This search goes through 8 crystals of space group P4/nmm that contain ruthenium to find one with a mean nearest-neighbour distance of 2.518 Å, within 0.009 Å. The mean nearest-neighbour distance is calculated with SevenNet-0 in SevenNet 0.13.0, one candidate at a time. We already know the mean atomic mass of all candidates. It is listed below.

| candidate | mean atomic mass (u) |
|---|---|
| RhRu | 102.0 |
| IrRu | 146.6 |
| PdRuGe | 93.4 |
| NiPd2RuGe2 | 86.3 |
| NiRuGe | 77.5 |
| NiRu | 79.9 |
| Al4CuRu | 45.4 |
| LaRuSi | 89.4 |

Since earlier results for crystals of space group P4/nmm that contain ruthenium show that a higher mean atomic mass mostly comes with a larger mean nearest-neighbour distance, the mean atomic mass gives us a hint about where to look.

1. To start, we calculate RhRu and obtain 2.603 Å.
2. The value lies above the target. A crystal with a lower mean atomic mass is therefore next: NiRu, whose mean atomic mass is 79.9 u. It gives 2.517 Å.

This crystal matches the target, which ends the search after two runs.